This workflow searches for the pressure that brings the lattice parameter a of Mg3Zn2Be3S8 (C2/m) to 24.455 Å (tolerance 0.100 Å). Each run is a MACE-MPA-0 calculation in MACE. No intermediate settings are available, as runs are limited to 0, 2, 4 and 8 GPa.

We start at 0 GPa, which gives 24.918 Å. At this point the result is too high. It is known that pressure usually shortens the lattice parameters, so the search moves to 2 GPa, obtaining 24.483 Å. This meets the target of 24.455 Å within the tolerance, which concludes the search.